Finding the biaxial strain in the (001) plane at which Ag3Sn (Pmmn) reaches a given density

The problem is to find the biaxial strain in the (001) plane at which the density of Ag3Sn (Pmmn) reaches 9.782 g/cm³, within 0.020 g/cm³. Calculations with PBEsol in SIESTA are used to answer it. Calculations are available only at the following settings: -2.4, -1.2, 0, +1.2 and +2.4 %.

At +1.2 %, the initial run gives 9.825 g/cm³.

We know from physics that stretching a crystal usually lowers its density. With the present value too high, the appropriate next setting is +2.4 %, and the calculation there gives 9.720 g/cm³.

We conclude that the target of 9.782 g/cm³ cannot be met with the available settings. It falls between the results for +1.2 % and +2.4 %, neighbours in the list, and both miss the tolerance. The closest result, 9.825 g/cm³, belongs to +1.2 %. A linear fit between the two points reaches the target at about +1.7 %.